Tuning the minimum direct gap of Si2GeO6 (C222) by biaxial strain in the (100) plane

This search concerns Si2GeO6 (C222): which biaxial strain in the (100) plane gives a minimum direct gap of 5.17 eV, within 0.02 eV? Each run is an r2SCAN calculation in VASP. Before these calculations, the structures were relaxed with PBEsol. We can only run the calculations at -2, -1, 0, +1 and +2 %.

We start at -1 % and get 5.24 eV. That is too high. One run does not show which way to go, so a second run follows at 0 %. It gives 5.16 eV. The result matches the target within the tolerance, so we stop here. For exactly 5.17 eV, interpolation between the runs suggests a setting of about -0.12 %.